Search over biaxial strain in the (001) plane for Ba2LaTaO6 (C2/m). Goal: volume per atom = 15.04 Å³ within 0.02 Å³. Runs: LDA, VASP 6.6.1. Runs are available only at -3, -2, -1 and 0 %.

Start at 0 %. Result: 15.49 Å³. Because stretching a crystal usually gives it more volume, a value that is too high calls for a step toward -1 %. Run at -1 %: 15.34 Å³. Estimate by straight line: -3.0 %. Next run at -3 %: 15.04 Å³. That meets the tolerance. No further runs needed.

Summary of all runs above, oldest first:

```
strain (%)  volume per atom (Å³)
0                          15.49
-1                         15.34
-3                         15.04
```